## Finding the biaxial strain in the (0001) plane that gives InGaZnO4 (R3m) a chosen band gap

Calculations with PBE in Quantum ESPRESSO 7.5 are used to find out at which biaxial strain in the (0001) plane the band gap of InGaZnO4 (R3m) equals 1.159 eV, within 0.003 eV. Only the following settings are available for runs: 0, +0.8, +1.6 and +2.4 %.

The first run, at +2.4 %, gives 1.071 eV. An initial calculation at the limit of the range gave a value below the target. Only settings in one direction are therefore left, and +0.8 % follows with 1.158 eV. That is within the tolerance, and the search is complete.